# Selecting a crystal with a set Young's modulus from crystals of space group R-3m

The search covers 13 crystals of space group R-3m and looks for a Young's modulus of 45.88 GPa within 10.00 GPa. Each candidate is calculated in turn with PET-OMat-S in UPET. The mean nearest-neighbour distance of every candidate is known from earlier calculations and is listed below.

```
candidate	mean nearest-neighbour distance (Å)
Ge2Pb3Te5	3.1300
Y2Sc3N5	2.3216
Mg4SnSe3S2	2.7281
Ta2Nb2WB5	2.2848
NiPdGe4	2.5126
PtSn3Se2S6	2.5131
InPb	3.4530
Mg6BiAs3	2.7006
Hf3V2CN4	2.1736
Ta2Nb2WP5	2.4919
Hg2TeS	2.8928
Li4AsCl	2.5211
Zr5CN4	2.2994
```

For crystals of space group R-3m, the Young's modulus is mostly lower where the mean nearest-neighbour distance is larger, according to earlier results. The next candidate is chosen on this basis.

The first candidate is Ta2Nb2WP5, with a Young's modulus of 152.24 GPa. The result lies above the target, so the search moves to a larger mean nearest-neighbour distance. Mg4SnSe3S2, at 2.7281 Å, gives 90.14 GPa. A straight line through the last two results puts the target at a mean nearest-neighbour distance of about 2.8964 Å. Of the remaining candidates, Hg2TeS comes nearest (2.8928 Å) and gives 37.00 GPa. The crystal therefore meets the target 45.88 GPa, which completes the search.